Which biaxial strain in the (010) plane gives HfTi3Si3Ge (Pm) a density of 6.469 g/cm³ within 0.010 g/cm³? Calculations with PBEsol in VASP answer this. Runs are restricted to -1.6, -0.8, 0, +0.8 and +1.6 %, with no intermediate settings possible.

We start at -0.8 % and obtain 6.533 g/cm³. The current value is too high. It is known that stretching a crystal usually lowers its density. Accordingly, 0 % comes next and yields 6.468 g/cm³. The tolerance is met, and the search concludes.